To find the pressure at which CoNiMo4 (R-3m) has a mean nearest-neighbour distance of 2.320 Å, within 0.002 Å, a series of PBE calculations was run in VASP. Only the settings 0, 1.5, 3 and 6 GPa were available for the runs.

We start at 0 GPa, where the calculation yields 2.346 Å. At this point the result is too high. It is known that pressure usually brings the atoms closer together. This points the search toward 1.5 GPa, where the value is 2.332 Å.

According to a straight line through the previous two runs, the target lies at about 2.8 GPa. At 3 GPa, the setting closest to this, the calculation gives 2.320 Å. This meets the target of 2.320 Å within the tolerance, so the search stops after three runs.